## Setting the biaxial strain in the (0001) plane to hit a target band gap for Ge3Sn3N8 (P-6)

The question was which biaxial strain in the (0001) plane brings the band gap of Ge3Sn3N8 (P-6) to 0.837 eV, give or take 0.009 eV. I answered it with PBEsol runs in GPAW 26.7.0. Keep in mind that the settings are limited to -3, -2, -1 and 0 %.

At −2 %, the result was 0.893 eV.

That was above the target, and one run can't show the direction. A second run at 0 % gave 0.760 eV.

From the last two runs, a linear estimate gives roughly −1.2 %. So I ran −1 %, the nearest setting. That gave 0.839 eV.

This lies within the tolerance of the target. The search took three runs.